Searching over the share of Sn replaced by Si for a wanted density of states near the Fermi level of Sn (I4_1/amd)

For Sn (I4_1/amd), we want to find the share of Sn replaced by Si at which the density of states near the Fermi level comes to 0.438 states/eV per atom, within 0.007 states/eV per atom. We answer this with calculations using PBEsol in VASP 6.6.1. To answer this, we work with a short list of settings: 0, 25, 50, 75 and 100 %. No other settings can be used for the runs.

To start, we run the calculation at 0 %. It gives 0.457 states/eV per atom.

A value that is too high at an extreme setting narrows the search a good deal: only the settings on one side are left. Following this, we move on to 50 %. The calculation gives 0.384 states/eV per atom.

The results at 0 % and 50 % lie on either side of the target. A setting between them, 25 %, is the natural next choice. It gives 0.438 states/eV per atom.

This is close enough to the target of 0.438 states/eV per atom, so the search ends after three runs.

The table below lists every run described above, in the order in which it was made.

```
share replaced (%)  DOS within 0.4 eV of the Fermi level (states/eV per atom)
0                                                                       0.457
50                                                                      0.384
25                                                                      0.438
```